The strain normal to the plane of Cu3Ag3Sn2 (Pm) depends on the biaxial strain in the (100) plane. Using MACE-MPA-0 in MACE, we search for the setting that brings it to -2.17 %, within 0.30 %. Calculations can be carried out only at the following settings: -2, -1, +1 and +2 %.

The run at -2 % serves as a starting point and gives 3.49 %.

It is known that a crystal that is stretched in a plane usually gets thinner across it. With the present value too high, the search therefore continues with +1 %, and the result is -1.41 %.

The direction is correct, yet the step was too small. We proceed to +2 % and obtain -2.67 %.

The search ends without a setting that meets the tolerance. Between the neighbouring settings +1 % and +2 % the result passes the target of -2.17 %, yet both results lie outside the tolerance. The best available is +2 %, which gives -2.67 %, and a straight-line estimate puts the target at about +1.6 %.